### Finding a crystal with a chosen volume per atom among crystals of space group Cmmm

Which of 10 crystals of space group Cmmm has a volume per atom of 15.0 Å³, to within 0.4 Å³? We calculate the volume per atom for one candidate at a time, using r2SCAN in the unnamed code. The table below gives the mean atomic mass of each candidate, which is known in advance.

\begin{tabular}{lr}
\hline
candidate & mean atomic mass (u) \\
\hline
YAl3N4 & 28.2 \\
Ge3Sn & 84.1 \\
Mn3Cd2Re3Ge4 & 103.2 \\
Bi4TeSO4 & 106.0 \\
ZrW & 137.5 \\
ZrGe3O8 & 36.4 \\
SrNi2O3 & 42.2 \\
TaNb3S8 & 59.7 \\
NbWSi2Ge2 & 79.7 \\
Ti2VWO8 & 38.2 \\
\hline
\end{tabular}

Earlier results for crystals of space group Cmmm show that those with a higher mean atomic mass mostly have a larger volume per atom, and we use this to guide the choice among the candidates. We start with Mn3Cd2Re3Ge4, for which the calculation gives 17.7 Å³. This is too high, so we turn to a crystal with a lower mean atomic mass: NbWSi2Ge2, whose mean atomic mass is 79.7 u. It gives 14.8 Å³. This is the crystal we were looking for, and it took two runs to find it.